Exercise: screening films with (010) faces for a chosen ionisation energy

Which of 12 films with (010) faces has an ionisation energy of 5.9 eV, within 0.1 eV? I calculate the ionisation energy with PBEsol in GPAW, one candidate at a time. The table below lists the mean nearest-neighbour distance of each candidate, taken from earlier calculations.

| candidate | crystal structure | film | mean nearest-neighbour distance (Å) |
|---|---|---|---|
| Rb2CaHfSe4(010) | C2/m | 10.1 Å | 2.801 |
| Ga3InAs4(010) | Cm | 8.2 Å | 2.463 |
| GaAgAsBr(010) | Cc | 4.2 Å | 2.440 |
| Cu2GeS3(010) | Cc | 16.7 Å | 2.240 |
| SnSiO4(010) | Cmmm | 6.4 Å | 1.853 |
| Ge2SnSe3(010) | Cm | 4.0 Å | 2.593 |
| Al3GaS6(010) | Cm | 7.2 Å | 2.241 |
| Ga5InAs6(010) | Cm | 6.1 Å | 2.472 |
| Ge5Te4S(010) | Cm | 6.1 Å | 2.595 |
| AlBN2(010) | Pmc2_1 | 5.0 Å | 1.638 |
| TiO2(010) | P2_1/c | 7.3 Å | 1.837 |
| YVPb2O6(010) | Amm2 | 9.3 Å | 1.970 |

Among films with (010) faces, earlier results show that a larger mean nearest-neighbour distance mostly comes with a lower ionisation energy. So I use the mean nearest-neighbour distance to decide which candidate to try. I start with GaAgAsBr(010). The calculation gives 5.7 eV. The result is below the target. I therefore choose Al3GaS6(010), with a smaller mean nearest-neighbour distance of 2.241 Å, and get 5.9 eV. That fits 5.9 eV within the tolerance, and the search ends after two runs.